### Finding a target volume per atom for YScIn2N4 (P2/m) by varying the strain along [100] under uniaxial stress

Using MACE-MPA-0 in MACE, we calculate the volume per atom of YScIn2N4 (P2/m) at several settings of the strain along [100] under uniaxial stress, looking for the one that gives 13.043 Å³ within 0.005 Å³. Runs are available at -0.5, 0, +0.5 and +1 % and at no other settings.

We start at +0.5 % and get 13.110 Å³. The result is too high, and stretching a crystal usually gives it more volume. Following that, we choose -0.5 % for the next run and obtain 13.040 Å³. This is within the tolerance of the target, so the search ends here after two runs.